At which share of In replaced by Ga does the volume per atom of BaNaIn3P4 (P-43m) come to 28.9 Å³, within 0.2 Å³? We answer this with PET-MAD-S 1.6 calculations in UPET. The workflow supports runs at 0, 33.3, 66.7 and 100 % and at no other settings.

We start at 66.7 %, which gives 26.7 Å³.

The value is too low. With a single run we cannot yet tell the direction, so the next run is at 33.3 %, which gives 27.7 Å³.

That moved in the right direction, though not far enough. The next run is at 0 %, further on, and gives 29.0 Å³.

That is within the tolerance, so the search stops here.

An interpolation between the runs suggests that exactly 28.9 Å³ corresponds to about 2.6 %.